Problem: find the strain along [100] under uniaxial stress for which the uniaxial stress of MgZnO2 (Pmc2_1) is -0.95 GPa, within 0.20 GPa. Method: calculations with PET-MAD-S 1.6, carried out in UPET 0.3.1. The available settings are -1.6, -0.8, +0.8 and +1.6 %, and no other values can be run.

At +1.6 %, the first calculation gives 1.93 GPa. It is known that more stretching needs more tensile stress. Since the value so far is too high, this points the search toward -0.8 %, and that setting gives -1.03 GPa. Since this value lies within the tolerance, no further run is needed.